### Search among crystals that contain carbon for a given band gap

The search covers 8 crystals that contain carbon and looks for a band gap of 2.5 eV within 0.2 eV. Each candidate is calculated in turn with HSE06 in VASP. Structure relaxation was done separately, with PBEsol. The following table gives the mean atomic mass of every candidate, known in advance.

| candidate | structure | mean atomic mass (u) |
|---|---|---|
| Si3PbC4 | Amm2 | 42.4 |
| TiSi3C4 | P-4m2 | 22.5 |
| GeCN2O | Cc | 25.7 |
| TaGaC2 | P6_3mc | 68.7 |
| SiCO4 | F-43m | 17.3 |
| MgB2C2 | P-3m1 | 14.0 |
| Si2CO6 | C2 | 18.2 |
| CaMgC2O6 | R-3 | 18.4 |

For crystals that contain carbon, the band gap is mostly smaller where the mean atomic mass is higher, according to earlier results. The next candidate is chosen on this basis.

1. Starting with TaGaC2, the result is 1.2 eV.
2. Next, with a lower mean atomic mass: Si3PbC4 (42.4 u), giving 1.4 eV.
3. This is too low, so the next candidate has a lower mean atomic mass: GeCN2O, with 25.7 u. It gives 5.8 eV.

After three runs, the search stops with no crystal found. The results and the guiding rule place the required mean atomic mass between 25.7 u and 42.4 u. None of the remaining candidates lies there, and the nearest value obtained is 1.4 eV, for Si3PbC4.